The question here is which of 9 point defects in crystals that contain oxygen has a change in volume per atom of 4.1 %, within 0.2 %. The change in volume per atom is calculated one candidate at a time with PBE in the unnamed code. For each candidate, the distance to the site's neighbours is already known from previous calculations. The values are:

| candidate | crystal structure | defect | mean distance to neighbours (Å) |
|---|---|---|---|
| La2CuO4 | Cmce | Li-doped, cell of 28 atoms | 1.969 |
| InCuO2 | R-3m | Co-doped, cell of 28 atoms | 2.093 |
| TaNbAl2N4O2 | P1 | 12.5% C | 1.985 |
| GaInAg2O4 | P-6m2 | 12.5% N | 2.069 |
| Zn2SnO4 | spinel | 6.25% N | 2.059 |
| AlGaGeO5 | Pc | Sn-doped, cell of 32 atoms | 2.183 |
| BaZrO3 | I4/mcm | La-doped, cell of 30 atoms | 2.351 |
| AlNi2O4 | I4_1/amd | Co-doped, cell of 28 atoms | 1.930 |
| ZnSb2O4 | P4_2/mbc | Mn-doped, cell of 28 atoms | 2.169 |

In earlier results for point defects in crystals that contain oxygen, crystals with a larger distance to the site's neighbours were mostly found to have a larger change in volume per atom. This is taken into account when selecting the next candidate.

Starting with Mn-doped ZnSb2O4, we obtain a change in volume per atom of 0.9 %. Since the value is too low, the next candidate is La-doped BaZrO3, with a larger distance to the site's neighbours of 2.351 Å. Its result is 4.1 %. This is the crystal that was looked for, so the search ends here.